Finding the biaxial strain in the (001) plane at which ScInSiGeO7 (P1) reaches a set band gap

Target for ScInSiGeO7 (P1): a band gap of 3.334 eV, within 0.010 eV. I vary the biaxial strain in the (001) plane and calculate each setting with PBEsol in VASP. Runs are possible at -2.4, -1.2, 0, +1.2 and +2.4 % only, so I have to work with those points.

The first setting I try is -1.2 %. Result: 3.374 eV. The value is above the target, but one point is not enough to know which way to go. At +1.2 % I get 3.256 eV. From a straight line through the last two runs the target should lie at about -0.4 %. At 0 %, the closest I can use, I get 3.331 eV. That is inside the tolerance, and I need no further runs.